### On the strain along [0001] under uniaxial stress required for a prescribed mean nearest-neighbour distance of Al4InP5 (R3m)

For Al4InP5 (R3m), the strain along [0001] under uniaxial stress is sought at which the mean nearest-neighbour distance comes to 2.3579 Å, with a tolerance of 0.0010 Å. The runs are SCAN calculations performed in VASP 6.6.1. The available runs are restricted to -3, -2, -1 and 0 %, and no intermediate settings can be computed.

At 0 %, the first calculation yields 2.3771 Å. The current value is too high. It is known that stretching a crystal usually moves its atoms apart. The search therefore moves to -1 %, which yields 2.3670 Å. From a linear estimate based on the last two runs, the target lies at about -1.9 %. The next run is therefore made at -2 %, the nearest available setting, and gives 2.3575 Å. With this result inside the tolerance, the search ends.